The search here runs through 12 point defects in crystals that contain germanium, looking for a maximum gap near the Fermi level of 1.43 eV within 0.06 eV. Each candidate is calculated in turn with GFN1-xTB, using tblite.

For every candidate, the change in volume per atom is known from previous calculations:

```
candidate  crystal structure                                                              defect  change in volume (%)
Si3Ge                    R3m                  6.25% As, +4.5% biaxial strain in the (0001) plane                  -0.3
Ge                  P4_32_12                                          Al-doped, cell of 24 atoms                   1.0
GeC                   P6_3mc                     6.25% N, −2% biaxial strain in the (0001) plane                   1.4
SiGe                   I-4m2  C-doped, −0.8% biaxial strain in the (001) plane, cell of 30 atoms                  -2.8
SiGe5C6                 P31m                                                            6.67% Al                   0.3
Si3Ge5                  P3m1                                          Bi-doped, cell of 72 atoms                   0.5
Si5Ge2                  Imma                                                             12.5% C                  -4.1
Si2GeN4                   Pm                                          In-doped, cell of 28 atoms                   3.2
Si7Ge                    R3m  As-doped, +1% biaxial strain in the (0001) plane, cell of 32 atoms                  -0.1
Si5GeN8                 R-3m                                          Ga-doped, cell of 28 atoms                   1.7
Si3Ge2                  R-3m                                          Sb-doped, cell of 30 atoms                   0.7
Si2Ge                  P-3m1                                          As-doped, cell of 24 atoms                  -0.9
```

Earlier results for point defects in crystals that contain germanium show that those with a larger change in volume per atom mostly have a larger maximum gap near the Fermi level as well, which helps guide the choice.

1. A calculation for As-doped Si2Ge opens the search and yields 0.49 eV.
2. To bring the value up, a crystal with a larger change in volume per atom is chosen: GeC with 6.25% N, at 1.4 %. It gives 1.41 eV.

That matches the target of 1.43 eV, so this crystal is the one sought.